Among 14 point defects in crystals that contain potassium, we look for one with a substitution energy of -0.83 eV, within 0.20 eV. Each candidate is calculated in turn with SevenNet-0 in SevenNet 0.13.0. Known from earlier work, the distance to the site's neighbours of each candidate is shown below.

```
candidate  crystal structure                      defect  mean distance to neighbours (Å)
KFe2As2               I4/mmm  Pt-doped, cell of 25 atoms                           2.5847
KNaTa2O6              P4/mmm   N-doped, cell of 40 atoms                           1.9851
KLiTa2O6                  R3  Sr-doped, cell of 40 atoms                           2.7830
K4HgP2                  R-3m  Ba-doped, cell of 28 atoms                           3.6954
K3Ta2NbO9             P4/mmm  Cl-doped, cell of 60 atoms                           2.4230
KBe2BO3F2                R32  Si-doped, cell of 36 atoms                           1.6281
K2TaNbO6                Pmm2  Zr-doped, cell of 40 atoms                           2.1233
KS                     P-62m   N-doped, cell of 36 atoms                           1.6973
KAuF4                 I4/mcm  Se-doped, cell of 24 atoms                           2.3175
K2NaInP2                C2/c  Mg-doped, cell of 24 atoms                           2.6762
KLaRu2O6                Amm2  Sb-doped, cell of 30 atoms                           2.0395
KNbO3                   P4mm   N-doped, cell of 40 atoms                           1.8214
KMgH3       cubic perovskite  Ba-doped, cell of 40 atoms                           2.7690
KO                     P-62m   N-doped, cell of 36 atoms                           1.3329
```

Within point defects in crystals that contain potassium, earlier results link a larger distance to the site's neighbours to a lower substitution energy in most cases. This points the search to the next candidate.

First comes Sr-doped KLiTa2O6, whose substitution energy is -2.16 eV. This is too low, so a crystal with a smaller distance to the site's neighbours is next: Cl-doped K3Ta2NbO9, with 2.4230 Å. It gives 2.68 eV. A straight line through the last two results puts the target at a distance to the site's neighbours of about 2.6841 Å. Of the remaining candidates, Mg-doped K2NaInP2 comes nearest, with 2.6762 Å, and it gives -0.57 eV. The last two results, joined by a straight line, reach the target at a distance to the site's neighbours of about 2.6965 Å. Next comes Ba-doped KMgH3, the closest left at 2.7690 Å, which gives -1.10 eV. No crystal meeting the condition was found in four runs. Taken together with the guiding rule, the results narrow the wanted distance to the site's neighbours to the interval between 2.6762 Å and 2.7690 Å. The untried candidates all lie outside it, so the search ends. The closest value obtained was -0.57 eV, for Mg-doped K2NaInP2.